Locating a specified maximum zone-centre phonon frequency without LO shift among crystals that contain tungsten

The search covers 9 crystals that contain tungsten and stops at one whose maximum zone-centre phonon frequency without LO shift is 558.02 cm⁻¹, within 20.00 cm⁻¹. Calculations use PET-MAD-S 1.6 in UPET, one candidate per run. The following table lists the bulk modulus for each candidate, taken from earlier calculations.

| candidate | structure | bulk modulus (GPa) |
|---|---|---|
| ZrCu2WO6 | R-3 | 210.06 |
| TaWMo2As6 | Cm | 97.87 |
| Ti2W3 | C2/m | 191.28 |
| Ta2NbW5 | I4/mmm | 191.20 |
| ZrWSi4 | C2/m | 142.12 |
| Al5RuW2 | P4/mmm | 165.03 |
| HfWMoC2 | R3m | 244.80 |
| Ta3WC4 | R-3m | 278.03 |
| W5Se8 | C2/m | 92.55 |

The choice of candidate follows a trend from earlier results for crystals that contain tungsten: where the bulk modulus is higher, the maximum zone-centre phonon frequency without LO shift is mostly higher as well.

For Ta2NbW5, the first candidate, the result is 217.14 cm⁻¹. Too low. The next candidate, Ta3WC4, has a higher bulk modulus of 278.03 GPa and gives 646.53 cm⁻¹. From the last two results, a linear estimate puts the target at about 260.13 GPa in bulk modulus. Among those left, HfWMoC2 is nearest at 244.80 GPa, and its result is 570.86 cm⁻¹. This crystal meets the target of 558.02 cm⁻¹, found after three runs.